Choice of share of Ti replaced by Zr for a target lattice parameter a of TiSe2 (single layer)

For TiSe2 (single layer), the share of Ti replaced by Zr giving a lattice parameter a of 3.540 Å (within 0.010 Å) is determined by PBE calculations in Quantum ESPRESSO 7.5. Calculations are available only at 0, 33.3, 66.7 and 100 %.

The run at 100 % comes first and gives 3.797 Å. With the value of the first run too high at the extreme setting, the search can proceed in one direction only. It continues with 66.7 %, giving 3.720 Å. The step was too small. Going further, to 33.3 %, gives 3.628 Å. A straight line through the last two runs reaches the target at about 1 %. The nearest available setting, 0 %, gives 3.540 Å. This satisfies the target within tolerance, and the search ends.

Summary of all runs in order of execution:

```
share replaced (%)  a (Å)
100                 3.797
66.7                3.720
33.3                3.628
0                   3.540
```